Using GPAW with PBEsol, we change the share of Si replaced by Sn for SiSeS (P1) until its formation energy lies within 0.0090 eV/atom of -0.4506 eV/atom. Calculations are limited to the settings 0, 25, 50, 75 and 100 %.

We start at 75 % and obtain -0.3714 eV/atom.

That is too high, and one run does not show which way to go, so a second run follows at 50 %: -0.4283 eV/atom.

The target is still not reached after a step in the right direction, so the next run is at 25 %: -0.4739 eV/atom.

The target -0.4506 eV/atom is bracketed by the neighbouring settings 25 % and 50 %, but neither result is close enough, so the search stops without a hit. 50 % is closest at -0.4283 eV/atom. Interpolating linearly yields about 38 %.